Which of these 12 crystals of space group Cm has a maximum zone-centre phonon frequency without LO shift of 433 cm⁻¹, within 20 cm⁻¹? To answer that, the candidates were calculated one at a time with PET-MAD-S 1.6 in UPET.

Previous calculations provide the bulk modulus of all candidates, as follows:

| candidate | bulk modulus (GPa) |
|---|---|
| TaWCN | 284.07 |
| AlCdAgTe3 | 43.17 |
| GaSi11 | 88.27 |
| Al2Ga5InAs8 | 64.06 |
| Al5As4P | 69.97 |
| YSc3Al2N6 | 157.91 |
| WMoBiP3 | 147.09 |
| Ge4Sb2IBr | 31.56 |
| Y3Al2InN6 | 121.11 |
| Al2GaInSb4 | 47.49 |
| Si3Ge3C | 95.70 |
| ScAlIn2N4 | 153.09 |

Among crystals of space group Cm, a higher bulk modulus has mostly gone with a higher maximum zone-centre phonon frequency without LO shift in earlier results. I used that to guide the choice.

I started with TaWCN, which gives 610 cm⁻¹. The value is too high. Going to a lower bulk modulus leads to YSc3Al2N6 at 157.91 GPa, which gives 761 cm⁻¹. The result for YSc3Al2N6 moved away from the target, against the rule of thumb, so the bulk modulus is not all that counts. The search goes on. Since the result is too high, the next candidate should have a lower bulk modulus. We take AlCdAgTe3 (43.17 GPa) and get 323 cm⁻¹. From a linear estimate based on the last two results, a bulk modulus of about 71.99 GPa is needed. Among the remaining crystals Al5As4P, at 69.97 GPa, is nearest to that. It gives 415 cm⁻¹. This is close enough to the target of 433 cm⁻¹, so the search ends here, after four runs.